**Effect of strain along [0001] under uniaxial stress on the density of Sc4AlGeC2 (P-6m2)**

The target is a density of 3.567 g/cm³ for Sc4AlGeC2 (P-6m2), within 0.007 g/cm³. To find the strain along [0001] under uniaxial stress that gives it, runs with PBE in VASP were made. Only the following settings are available for the runs: -3, -1.5, 0, +1.5 and +3 %.

At -1.5 %, the first run gives 3.681 g/cm³. Because stretching a crystal usually lowers its density, a value that is too high calls for a move toward 0 %. The run there gives 3.643 g/cm³. Drawing a straight line through the last two results puts the target near +3.0 %, so the next run is at +3 %. It gives 3.567 g/cm³. Since the result falls within the tolerance of the target, the search ends.